The question is at which share of Al replaced by Ga the distance to the site's neighbours of Al3Ir (P6_3/mmc) reaches 2.7720 Å, within 0.0010 Å. Calculations with MACE-MPA-0 in MACE 0.3.16 answer it. Calculations are available only at 0, 1.85, 4.17 and 16.67 %, so the answer must be chosen from these settings.

The first run, at 0 %, gives 2.7524 Å. A value below the target at the extreme first setting leaves only the settings on one side. Of these, 4.17 % comes next and yields 2.7683 Å.

Moving on in the same direction to 16.67 % gives 2.7719 Å, since the previous step had not gone far enough. The result is within the tolerance, which ends the search after three runs.